This search looks for the biaxial strain in the (0001) plane at which the density of YGaN2 (P3m1) comes to 5.25 g/cm³, to within 0.01 g/cm³. PBEsol calculations, run in the unnamed plane-wave code. The available settings are -2.4, -1.2, 0, +1.2 and +2.4 %, and no others can be run.

Run 1: 0 %, result 5.30 g/cm³. Current result: too high. Because stretching a crystal usually lowers its density, +2.4 % is the setting to try next. The run gives 5.21 g/cm³. Drawing a line through the last two results gives about +1.3 %. At +1.2 % the result is 5.25 g/cm³. The target is met within tolerance after three runs. No further runs.